## Reaching a target volume per atom for MgZn2O3 (P3m1) by adjusting the pressure

We want the volume per atom of MgZn2O3 (P3m1) to equal 11.98 Å³, within 0.03 Å³. The setting we vary is the pressure. Each run is a PBE calculation in SIESTA 5.4.2. Keep in mind that only a few settings are available. They are 0, 2, 4 and 6 GPa.

The first run is at 0 GPa. It gives 12.36 Å³. The current value is too high. Here the physics helps, since pressure lowers the volume per atom. The next setting is therefore 4 GPa. It gives 11.99 Å³. This is within the tolerance. So the search stops here.